Target: a mean nearest-neighbour distance of 2.2830 Å for Ti6AlInC2 (Pmma), within 0.0020 Å. The setting varied is biaxial strain in the (100) plane, and each run is carried out with PET-OMat-S in UPET. The workflow supports runs at the following settings only: -1.5, 0, +1.5 and +3 %.

A first calculation at 0 % returns 2.2712 Å. At this point the result is too low. It is known that stretching a crystal usually moves its atoms apart, so the search moves to +1.5 %, obtaining 2.2820 Å. The result is close enough to 2.2830 Å, and the search stops here after two runs.